For YCu (CsCl type), the thickness of a film with (110) faces is sought at which the density of states near the Fermi level equals 0.856 states/eV per atom within a tolerance of 0.008 states/eV per atom. The calculations use PBE in GPAW. At settings other than 7.4, 9.8, 12.3 and 14.8 Å, no runs could be done.

At 7.4 Å, the first calculation yields 0.926 states/eV per atom. The value from the first run is too high, and that run used the extreme setting. Accordingly, the search continues on the one remaining side with 12.3 Å, which gives 0.799 states/eV per atom. Since the results at 7.4 Å and 12.3 Å bracket the target, a run is made at 9.8 Å, which lies between them. It yields 0.856 states/eV per atom. With this value the tolerance is met, and the search is complete.